Which of the 12 crystals of space group I-4m2 has an elastic constant C44 of 69 GPa, within 2 GPa? To answer this, candidates were calculated one after another with r2SCAN in VASP. The table below gives the volume per atom of every candidate as known from previous calculations.

```
candidate   volume per atom (Å³)
Zr2SiGeO8                  11.39
GaIn2AsP2                  24.66
Ga2InAs3                   24.60
Al4GaAs3N2                 17.16
Al4GaAs3P2                 21.84
In3SbAs2                   30.68
Al3AsP2                    21.25
Be4CdSe3S2                 18.01
GaIn2Bi2P                  31.76
Si2Ge                      20.89
Al3SbAs2                   24.97
Al2GaP3                    20.41
```

In previous work on crystals of space group I-4m2, crystals with a larger volume per atom were found for the most part to have a lower elastic constant C44. This observation informed the order in which candidates were examined.

Ga2InAs3 was calculated first, with an elastic constant C44 of 46 GPa. The result lies below the target. The next candidate, Be4CdSe3S2, has a smaller volume per atom (18.01 Å³) and gave 46 GPa. Since the value was too low, Zr2SiGeO8 was calculated next, its volume per atom of 11.39 Å³ being smaller. The result was 98 GPa. Fitting a straight line to the last two results suggests a volume per atom of roughly 15.08 Å³. Al4GaAs3N2, at 17.16 Å³, is the closest of the candidates left and gave 69 GPa. As the value lies within the tolerance, this is the crystal sought, found after four runs.